At which biaxial strain in the (111) plane does the mean nearest-neighbour distance of ZnO (zinc blende) reach 2.0045 Å, within 0.0010 Å? You answer this with PBE calculations in Quantum ESPRESSO 7.5. For this task, you pick your runs from -2, -1, 0, +1 and +2 % and from nothing else.

The first run, at −2 %, gives 1.9846 Å. So far the result is too low. We know that stretching a crystal usually moves its atoms apart. This tells us which side to search, and the next run uses 0 %, which gives 2.0000 Å. The last two runs, joined by a straight line, suggest about +0.6 %. The closest available choice is +1 %, and it yields 2.0049 Å. This lies within the tolerance, so the search stops.